Question: what strain along [100] under uniaxial stress gives ZrTiNbN3 (Imm2) a mean nearest-neighbour distance of 2.1686 Å, within 0.0007 Å? Runs at several settings with PBE in Quantum ESPRESSO answer it. Only the following settings can be run: -2.25, -1.5, -0.75 and 0 %.

A first calculation at −0.75 % gives 2.1731 Å. Current value: too high. Because stretching a crystal usually moves its atoms apart, the search moves toward −2.25 %. Result: 2.1637 Å. From the last two results, a straight line meets the target at roughly −1.47 %. The run at −1.5 %, the closest available, gives 2.1686 Å. Since this lies within the tolerance, the setting is accepted and the search ends.

The table below lists all runs described above, in the order in which they were made.

| strain (%) | mean nearest-neighbour distance (Å) |
|---|---|
| −0.75 | 2.1731 |
| −2.25 | 2.1637 |
| −1.5 | 2.1686 |